We screen 10 crystals of space group Cmcm for a band gap of 3.9 eV, with a tolerance of 0.1 eV. Each calculation uses HSE06 in VASP and treats a single candidate. The crystal structures were relaxed beforehand with PBEsol.

The mean atomic mass is already known for every candidate, as listed below.

```
candidate  mean atomic mass (u)
CsAgO                     85.59
Li2La2Ge3                 72.80
LiCuO                     28.83
Na2Ge2Se5                 65.12
TaVO5                     44.56
LaCN2F                    39.59
GaSb                      95.74
CuAgS                     67.83
Ag2S                      82.60
GaIn2Sb3                 110.77
```

In earlier results for crystals of space group Cmcm, a higher mean atomic mass usually accompanies a smaller band gap. Candidates are chosen with this in mind. Our first candidate, CsAgO, yields 2.5 eV. This falls short of the target. The next candidate has a lower mean atomic mass. We choose Na2Ge2Se5, with 65.12 u, which yields 2.7 eV. The result undershoots. A lower mean atomic mass should help, so we take LaCN2F (39.59 u). It returns 3.9 eV. This lies within the tolerance, so this crystal is the one looked for.